Question: what pressure gives ZrSi2O6 (C222) a lattice parameter c of 5.9891 Å, within 0.0040 Å? Runs at several settings with PET-OMAD-S in UPET 0.3.1 answer it. The calculations are limited to 0, 1.5, 3, 4.5 and 6 GPa, and no other settings are possible.

A first calculation at 0 GPa gives 6.0085 Å. The value so far is too high. Since pressure usually shortens the lattice parameters, the next setting should lie on the side that corrects this, so the next run uses 1.5 GPa. It gives 5.9867 Å. The result falls within the tolerance. No further runs are needed. An interpolation of the runs gives about 1.33 GPa for exactly 5.9891 Å.